The aim is to find the biaxial strain in the (111) plane at which TaMo (CsCl type) has a Fermi velocity of 7.980 ×10⁵ m/s, within 0.020 ×10⁵ m/s. The runs use vdW-DF-cx in SIESTA 5.4.2. Calculations are available only at 0, +0.5, +1 and +1.5 %.

The search starts at +0.5 %. This gives 8.079 ×10⁵ m/s.

This is too high. One run does not show which way to go. A second run is made at 0 %. It gives 8.185 ×10⁵ m/s.

By a linear estimate, the target lies at about +0.97 %. The run is made at +1 %, the nearest possible setting. It yields 7.971 ×10⁵ m/s.

This is close enough to the target. The search took three runs in all.

The runs are collected in the table below. They are listed in the order in which they were carried out.

| strain (%) | mean Fermi velocity (×10⁵ m/s) |
|---|---|
| 0.5 | 8.079 |
| 0 | 8.185 |
| 1 | 7.971 |